**Finding the biaxial strain in the (010) plane that gives SiGeSn2O8 (P1) a set strain normal to the plane**

We calculate the strain normal to the plane of SiGeSn2O8 (P1) with r2SCAN in the unnamed code at several values of the biaxial strain in the (010) plane until it equals 0.7 % within 0.1 %. Only the settings -1.6, -0.8, +0.8 and +1.6 % are available for runs.

The first run, at -1.6 %, gives 1.4 %. Because a crystal that is stretched in a plane usually gets thinner across it, a value that is too high calls for -0.8 %. Result: 0.7 %. The result is close enough to 0.7 %, so the search is complete after two runs.